The minimum direct gap is to be calculated, candidate by candidate, for 11 crystals that contain carbon until one matches 7.4 eV within 0.2 eV. All runs use r2SCAN+D3(BJ) in the unnamed plane-wave code. Earlier calculations give the formation energy of each candidate:

```
candidate              formation energy (eV/atom)
Te3H8C16 (P2_12_12_1)                        0.17
CO2 (Pnma)                                  -1.40
H4C9N2O (C2/m)                              -0.07
H5C5SN3 (P-1)                               -0.03
H8SeC13 (P2/c)                               0.01
CO2 (rutile)                                -1.40
Ag2C2SN2O (Pm)                              -0.01
LiH3Se3C (Pna2_1)                           -0.07
H5SeC9ClO (P-1)                             -0.13
H2C4NO (P2_1/c)                             -0.16
Na2C2SN2O (Pm)                              -0.73
```

For crystals that contain carbon, a smaller minimum direct gap has mostly been found together with a higher formation energy, and the selection relies on this.

1. The search begins with Te3H8C16. Its calculated minimum direct gap is 2.2 eV.
2. The value is too low. Next comes CO2 (Pnma), with a lower formation energy of -1.40 eV/atom, giving 7.4 eV.

No further candidates need to be examined, since this crystal meets the tolerance.